The task was to find the biaxial strain in its plane that brought the film height of HfPbPN (single layer) to 4.162 Å, within 0.020 Å. Each run was a PBE calculation done in VASP. We restricted ourselves to -1.5, 0, +1.5 and +3 %, because no calculations could be carried out at any other setting.

We started at 0 % and got 4.274 Å.

The value was above the target, but a single run did not show the direction to move in. We tried +1.5 % next and got 4.208 Å.

We drew a straight line through the last two results. It crossed the target at about +2.5 %, so we ran the nearest available setting, +3 %, and got 4.117 Å.

The results for +1.5 % and +3 % lay on either side of the target of 4.162 Å, but each was outside the tolerance. Because +1.5 % and +3 % were adjacent settings, the search stopped here. The nearest result came from +3 %, at 4.117 Å. Interpolating linearly, we found that the target would be met at about +2.3 %.

To review the procedure, the table below shows every run in the order in which it was performed.

```
strain (%)  height (Å)
0                4.274
1.5              4.208
3                4.117
```